The question is what biaxial strain in the (110) plane brings the Fermi velocity of Al2Pt (antifluorite) to 9.71 ×10⁵ m/s, give or take 0.01 ×10⁵ m/s. It is settled by PBE calculations in VASP. The choice is restricted to 0, +0.8, +1.6 and +2.4 %.

First run at +2.4 %: the result is 9.64 ×10⁵ m/s.
The first run used the setting at one end of the range, and its value was too low. Only settings on one side remain, so +1.6 % is next. It gives 9.71 ×10⁵ m/s.
+1.6 % is the answer, with 9.71 ×10⁵ m/s. In total the search used two runs.